We are given 15 crystals of two elements and need one with a maximum instantaneous d-shell moment of 3.4 μB, to within 0.1 μB. Candidates are calculated one by one using PBEsol+DMFT in w2dynamics 1.1.5 on the bands of Quantum ESPRESSO 7.5. The crystal structures used here had previously been relaxed with r2SCAN. The DMFT results are for the paramagnetic state at 600 K.

Before starting, we collect the maximum lasting d-shell moment of each candidate from earlier calculations in a table.

```
candidate   structure  max. lasting moment of a d shell (μB)
Mn3Ga      Cu3Au type                                  3.178
Al2Ni          P2_1/m                                  0.045
NbPt2          I4/mmm                                  0.113
Al5Mo             R32                                  0.070
TiS            I4_1md                                  0.000
NiPt        CsCl type                                  0.330
CuPd2          I4/mmm                                  0.066
PtRu2            Immm                                  0.107
Hf2Co          I4/mcm                                  0.139
Mo3Si           Pm-3n                                  0.000
TiAu4            I4/m                                  0.357
PdPt3          I4/mmm                                  0.079
InNi        CsCl type                                  0.045
MnB          I4_1/amd                                  1.318
V3Mo             Cmcm                                  0.369
```

To guide the choice, we use a trend from earlier results for crystals of two elements: those with a larger maximum lasting d-shell moment mostly have a larger maximum instantaneous d-shell moment.

1. To start, we take Mo3Si, which gives 1.7 μB.
2. As the value falls short of the target, the next candidate should have a larger maximum lasting d-shell moment. This is MnB, at 1.318 μB, which gives 2.3 μB.
3. Too low, then. Next is Mn3Ga, whose maximum lasting d-shell moment of 3.178 μB is larger, and it yields 3.4 μB.

Here we have found the crystal in question, and no further run is needed.